We look for the biaxial strain in the (001) plane that brings the in-plane stress of HfTiPb2O6 (I4/m) to -2.712 GPa (tolerance 0.500 GPa), calculating with PBEsol in VASP. Settings available for runs: -1.6, -0.8, +0.8 and +1.6 %. Intermediate values are not covered.

The search begins at -1.6 %, with a result of -5.019 GPa. The value so far is too low. Since more stretching needs more tensile stress, the next setting is +0.8 %, which gives 2.369 GPa.

A straight line through the two latest runs hits the target near -0.85 %, so the next run is at -0.8 %. It gives -2.464 GPa. With this result inside the tolerance, the search is complete.

All runs from this page are collected below in the order they were carried out.

| strain (%) | in-plane stress (GPa) |
|---|---|
| -1.6 | -5.019 |
| 0.8 | 2.369 |
| -0.8 | -2.464 |